Using VASP 6.6.1 with PBE+D3(BJ), runs for WMoTe2S2 (P-6m2) at different values of pressure are made until the lattice parameter a comes within 0.003 Å of 3.265 Å. Only 0, 2, 4 and 6 GPa are available as settings for the runs.

Run 1, at 0 GPa, comes out at 3.307 Å. With the value too high and the fact that pressure usually shortens the lattice parameters, 2 GPa is the next setting to run. It yields 3.285 Å. From the last two runs, a linear estimate gives roughly 3.8 GPa. The closest setting that can be run is 4 GPa, and it yields 3.265 Å. Close enough to 3.265 Å. Done after three runs.